Searching crystals that contain silicon for a wanted Debye temperature

The question here is which of 12 crystals that contain silicon reaches a Debye temperature of 497 K, give or take 20 K. We calculated the Debye temperature one candidate at a time, using PET-OMat-S in UPET 0.3.1.

Earlier calculations give us the volume per atom of each candidate, listed in the following table.

```
candidate    structure  volume per atom (Å³)
TiNiSi2         P4/mmm                  12.8
Si2Ge3Sn3         Fmm2                  27.4
Ni4SiGeO8        F-43m                   9.9
ZrNbSiGe          Pmm2                  17.7
TiMoSi           P-62m                  15.2
Ti2TaSiC4         P3m1                  12.9
SiGe3Pb2            Cm                  29.3
Ni4SiGe3        Pmn2_1                  13.3
Si5Sn3            Amm2                  25.7
La2Ni4SiGe3       Amm2                  17.2
NbWMoSi6          I4mm                  14.0
SiPb3           P6_3mc                  36.7
```

For crystals that contain silicon, a larger volume per atom usually goes along with a lower Debye temperature, based on earlier results. This helped us choose the next candidate.

The first candidate is SiGe3Pb2, and its Debye temperature comes out as 208 K.

The value is below the target, so we picked NbWMoSi6, which has a smaller volume per atom (14.0 Å³). Its result is 618 K.

Drawing a straight line through the two latest results, we expect the target near a volume per atom of 18.5 Å³. The closest remaining candidate is ZrNbSiGe at 17.7 Å³, which gives 315 K.

A straight line through the last two results puts the target at a volume per atom of about 15.5 Å³. Of the candidates left, TiMoSi comes nearest (15.2 Å³), and it gives 490 K.

That is close enough, so this is the one.